Cs2SnCl6 (Fm-3m): finding the thickness of a film with (100) faces for a given electron affinity

We seek the thickness of a film with (100) faces at which Cs2SnCl6 (Fm-3m) has an electron affinity of 4.29 eV (tolerance 0.03 eV). The electron affinity is calculated with PBE, using VASP 6.6.1. The available settings are 3.8, 7.6, 11.4 and 15.2 Å. Runs cannot be performed anywhere else.

At 3.8 Å the result is 3.95 eV. Since the first run was already at an end of the range and came out too low, all remaining settings lie on one side. 11.4 Å is next and gives 4.47 eV. The results at 3.8 Å and 11.4 Å bracket the target. At 7.6 Å, between them, we obtain 4.29 eV. This is within the tolerance of the target, so the search ends here.